Which of 14 crystals that contain tellurium has a density of states at the Fermi level of 0.14 states/eV per atom, within 0.02 states/eV per atom? Calculations with rVV10 in the unnamed plane-wave code are run for one candidate at a time.

The mean atomic mass is already known for every candidate. The table below lists it.

| candidate | structure | mean atomic mass (u) |
|---|---|---|
| TaMoTe4 | P-6m2 | 131.22 |
| GaInGe2Te5 | P3m1 | 107.53 |
| IrTe2 | CdI2 type | 149.14 |
| NbMoTe4 | P-6m2 | 116.54 |
| ZrTe2 | P6_3/mmc | 115.47 |
| WTe2 | CdI2 type | 146.35 |
| CrTe2 | CdI2 type | 102.40 |
| Cd4TeSeS2 | P4mm | 90.04 |
| ZrWTe2S2 | P3m1 | 99.06 |
| VWTe2S2 | P3m1 | 92.35 |
| ZrTe2 | CdI2 type | 115.47 |
| ReWTe2S2 | P3m1 | 114.89 |
| ScInGe2Te5 | P3m1 | 104.78 |
| VGe2SbTe5 | P3m1 | 106.22 |

Earlier work on crystals that contain tellurium links the mean atomic mass to the density of states at the Fermi level. Where the mean atomic mass is higher, the density of states at the Fermi level is mostly higher as well. This guides the selection. For the first candidate, WTe2, the density of states at the Fermi level is 0.35 states/eV per atom. Too high a value calls for a lower mean atomic mass. The candidate TaMoTe4, with 131.22 u, is calculated next and gives 0.66 states/eV per atom. With TaMoTe4, the value moved away from the target instead of toward it. The mean atomic mass does not account for everything. The search is continued. Since the result is too high, a candidate with a lower mean atomic mass is chosen. VWTe2S2 has a mean atomic mass of 92.35 u and gives 0.31 states/eV per atom. The value exceeds the target, so the search moves to a lower mean atomic mass. The next candidate, Cd4TeSeS2, has 90.04 u. It yields 0.13 states/eV per atom. With this result the sought crystal is found. The search is complete.